**Searching among crystals of space group Cm for a given effective electron mass**

The task is to find, among 10 crystals of space group Cm, a crystal whose effective electron mass is 0.24 mₑ to within 0.01 mₑ. Each candidate is calculated in turn with PBE, using SIESTA 5.4.2. For every candidate the band gap is known from earlier calculations, and the table below summarises these values.

```
candidate      band gap (eV)
ZnHgS2                  0.76
ZrHf2SiSe8              0.58
ScAl2GaSiO8             3.67
TaAl2SbO8               2.09
Al3GaO6                 3.48
Mg5ZnAl3GaO12           2.86
YGa2N3                  1.03
In2SiGeO7               2.03
MgCdO2                  1.02
ScAlInN3                1.78
```

We can guide the search with a trend seen in earlier results for crystals of space group Cm: where the band gap is larger, the effective electron mass is mostly larger as well.

1. The calculation for YGa2N3, our first candidate, yields 0.15 mₑ.
2. That falls short of the target, so we move to ScAlInN3, which has a larger band gap of 1.78 eV. The calculation gives 0.24 mₑ.

The search among the crystals is complete, since this one meets the target of 0.24 mₑ.